This section searches 9 crystals of space group P3m1 for an effective hole mass of 0.26 mₑ within 0.06 mₑ. Each candidate is calculated in turn with revTPSS in VASP. The calculations start from crystal structures relaxed with r2SCAN.

Previous calculations already determine the band gap for every candidate, which the table summarises.

| candidate | band gap (eV) |
|---|---|
| Cd4Pb2Se3S3 | 1.4 |
| TiSi2GeO8 | 4.6 |
| HfSiC2 | 0.8 |
| ZrSiC2 | 0.3 |
| ZnPb2Te2Se | 0.6 |
| Si2GePbO8 | 1.6 |
| Mg2Cd4Se3S3 | 1.3 |
| Zn2Cd4Se3S3 | 0.9 |
| Mn2Cd4Se3S3 | 0.3 |

Earlier results for crystals of space group P3m1 show that those with a larger band gap mostly have a larger effective hole mass. This guides the choice of candidates.

The first candidate is Mg2Cd4Se3S3, and its effective hole mass comes out as 0.45 mₑ. Since the result is too high, the next candidate has a smaller band gap. We choose Zn2Cd4Se3S3 (0.9 eV) and obtain 0.33 mₑ. Drawing a straight line through the two latest results, we expect the target at a band gap of about 0.7 eV. We take ZnPb2Te2Se, at 0.6 eV the closest left, and obtain 0.57 mₑ. The result for ZnPb2Te2Se moves away from the target, against the rule of thumb, so the band gap does not decide the matter on its own. We continue with ZrSiC2, whose band gap is smaller at 0.3 eV, because the last result is too high. This yields 0.28 mₑ. This crystal is the one the search looks for, so it ends here.